Tuning the maximum zone-centre phonon frequency without LO shift of CuAuSn2 (P-3m1) by strain along [0001] under uniaxial stress

This exercise finds the strain along [0001] under uniaxial stress giving CuAuSn2 (P-3m1) a maximum zone-centre phonon frequency without LO shift of 254 cm⁻¹, within 2 cm⁻¹. All runs are PET-OMAD-S calculations in UPET. Only the settings -3.6, -2.4, -1.2 and 0 % are available for runs.

The first run, at 0 %, gives 209 cm⁻¹.

The first result, taken at an end of the range, was too low. This leaves only one direction open. Running with -2.4 % gives 238 cm⁻¹.

Fitting a straight line to the last two results puts the target near -3.7 %. The run at -3.6 %, the nearest setting, gives 255 cm⁻¹.

The result lies within the tolerance, and the target of 254 cm⁻¹ is met after three runs.